The task is to find the share of Si replaced by Hf at which the volume per atom of Si2GeSnO8 (Imm2) reaches 9.882 Å³, within 0.100 Å³. PBEsol calculations in the unnamed plane-wave code provide the answer. The setup permits calculations at 0, 25, 50, 75 and 100 % and at no other settings.

A first calculation at 50 % returns 10.461 Å³. With the value too high and only one run done, we test 25 % to find the direction. It returns 9.905 Å³. This lies within the tolerance around the target of 9.882 Å³, so the search stops after two runs.